Screening crystals that contain fluorine for a specified basal-plane thermal expansion coefficient at 300 K

One candidate at a time, the basal-plane thermal expansion coefficient at 300 K of 12 crystals that contain fluorine is calculated with PBEsol in VASP 6.6.1 until one comes to 25.98 ×10⁻⁶/K, within 0.80 ×10⁻⁶/K. Earlier calculations give the bulk modulus of each candidate:

| candidate | bulk modulus (GPa) |
|---|---|
| NaHF2 (R-3m) | 34.75 |
| KHF2 (I4/mcm) | 29.21 |
| BeF2 (P3_121) | 18.18 |
| AlInF6 (R-3) | 27.01 |
| AlF3 (R-3c) | 40.47 |
| MgF2 (rutile) | 101.41 |
| InF3 (R-3c) | 18.58 |
| AlGaF6 (R-3) | 39.35 |
| Ag2F (CdI2 type) | 105.85 |
| GaInF6 (R-3) | 27.72 |
| RbSrCO3F (P-6m2) | 48.53 |
| PbClF (P4/nmm) | 58.10 |

Among crystals that contain fluorine, a higher bulk modulus mostly goes with a smaller basal-plane thermal expansion coefficient at 300 K, according to earlier results. The search uses this.

The search starts with KHF2, which gives 39.05 ×10⁻⁶/K.

To bring the value down, PbClF is taken next, with a higher bulk modulus of 58.10 GPa. It gives 30.02 ×10⁻⁶/K.

The result exceeds the target. Next is a crystal with a higher bulk modulus, MgF2 (101.41 GPa), which gives 7.89 ×10⁻⁶/K.

The search stops here with no match. For the bulk modulus, the results so far and the search rule give a range of 58.10 GPa to 101.41 GPa, which contains no untried candidate. In total, three runs were made, and the closest was PbClF with 30.02 ×10⁻⁶/K.